Control of mean nearest-neighbour distance in AlB3N4 (P3m1) by biaxial strain in the (11-20) plane

At which biaxial strain in the (11-20) plane does the mean nearest-neighbour distance of AlB3N4 (P3m1) reach 1.589 Å, within 0.002 Å? This is answered by calculations with PBE in VASP 6.6.1. Only the settings -2, -1, 0, +1 and +2 % can be computed.

A first calculation at −2 % gives 1.565 Å.

Result so far: too low. Physical basis for the next step: stretching a crystal usually moves its atoms apart. Next setting: −1 %, giving 1.578 Å.

The last two results, joined by a straight line, meet the target at about −0.2 %. At 0 %, the available setting closest to this, the result is 1.590 Å.

This meets the target: at 0 %, the value is 1.590 Å. The search took three runs.